The aim of this part was to find the shear strain between [001] and [010] at which the minimum direct gap of Si3GeC4 (Cm) reached 3.13 eV, within 0.01 eV. To answer this, calculations were run with r2SCAN in VASP. The crystal structures used here had been relaxed beforehand with PBEsol. We were able to run the calculations at 0, +1.5, +3 and +4.5 % and at no other settings.

The first run, at 0 %, gave 3.16 eV.
Since the first run had been at the end of the available settings and its value was too high, the remaining candidates all lay on one side. Running +3 % next gave 3.08 eV.
From a straight line through the two most recent runs, the target lay at about +1.1 %. The next run was made at +1.5 %, the nearest available setting, and gave 3.13 eV.
This result was close enough to the target of 3.13 eV, and the search was stopped after three runs.